# Which biaxial strain in the (001) plane gives TiSi2C3 (I-4m2) the wanted elastic constant C44

The aim is to find the biaxial strain in the (001) plane at which TiSi2C3 (I-4m2) has an elastic constant C44 of 81 GPa, to within 1 GPa. Calculations use PBEsol in Quantum ESPRESSO 7.5. Only the settings 0, +1, +2 and +3 % can be computed, and the search is restricted to them.

The first run, at 0 %, gives 66 GPa. Run one was made at the edge of the available settings. Its value was too low, which leaves settings on one side only. Setting +1 % comes next and gives 75 GPa.

A straight line through the last two runs reaches the target at about +1.7 %. The nearest available setting is +2 %, which gives 81 GPa. That meets the target of 81 GPa within the tolerance. The search ends after three runs.